AlNi (CsCl type): setting the Fermi velocity by changing the strain along [111] under uniaxial stress

For AlNi (CsCl type), the strain along [111] under uniaxial stress is changed until the Fermi velocity is 7.48 ×10⁵ m/s, within 0.01 ×10⁵ m/s. All runs are done with LDA in CP2K. Only the values -1.5, 0, +1.5 and +3 % can be sampled in the calculations.

The starting point is 0 %. It gives 7.53 ×10⁵ m/s.

Too high so far. To find the direction, a second run is made at +3 %, giving 7.43 ×10⁵ m/s.

From a straight line through the last two points, the target lies at about +1.5 %. The run at +1.5 % gives 7.48 ×10⁵ m/s.

The value is within the tolerance. No further runs are needed. The search took three runs.